We look for the share of Si replaced by Ge that brings the mean nearest-neighbour distance of Si (diamond) to 2.4176 Å (tolerance 0.0040 Å), calculating with PBEsol in GPAW. The calculations can be run at 0, 37.5, 62.5, 75 and 100 % and at no other settings.

We start at 100 % and obtain 2.4631 Å.

75 % is tried next and gives 2.4246 Å. It was the only direction left, because the first run used an extreme setting and its value was too high.

This moves toward the target without reaching it. Going on to 62.5 % gives 2.4153 Å.

With this result inside the tolerance, the search is complete.